At which pressure does the lattice parameter c of Zr2CrMo5N8 (P2/m) come to 11.28 Å, within 0.01 Å? We run PBEsol calculations in VASP 6.6.1 to find out. At present the workflow accepts just the settings 0, 3, 6 and 9 GPa.

The first run, at 0 GPa, gives 11.30 Å. The current value is too high, and pressure usually shortens the lattice parameters. The next run therefore uses 6 GPa and returns 11.25 Å. By a linear estimate, the target lies at about 2.4 GPa. The run at 3 GPa, the nearest available setting, gives 11.28 Å. The result matches 11.28 Å within the tolerance, and the search stops after three runs.